Find which of 14 crystals that contain indium has a Debye temperature within 20.00 K of 201.66 K. Each candidate is calculated in turn, using PET-MAD-S 1.6 in UPET 0.3.1.

Known values of mean atomic mass for the candidates:

```
candidate    structure  mean atomic mass (u)
MgIn              R-3m                 69.56
AlInSbP           P3m1                 73.63
InBSbP            P3m1                 69.59
Ga2In4Sb3P3         C2                 88.08
InCuSn            R-3m                 99.03
ScInAg2S4          I-4                 62.97
Li2InPb         I4/mmm                 83.97
AlInAs2          P-4m2                 72.91
Sc2Ga2InN5        R-3m                 41.42
In4B3P7            R3m                 50.61
AlInP2           P-4m2                 50.94
InCuO2        P6_3/mmc                 52.59
Sc5InN6           P2/m                 35.30
Y3Sc2InN6         P3m1                 46.29
```

For crystals that contain indium, earlier results show the Debye temperature is mostly lower where the mean atomic mass is higher. That points the way. The calculation for Ga2In4Sb3P3, taken first, gives 257.77 K. The result is too high, so a crystal with a higher mean atomic mass comes next: InCuSn, with a mean atomic mass of 99.03 u. It gives 197.26 K. This is the crystal we were looking for, so the search ends here.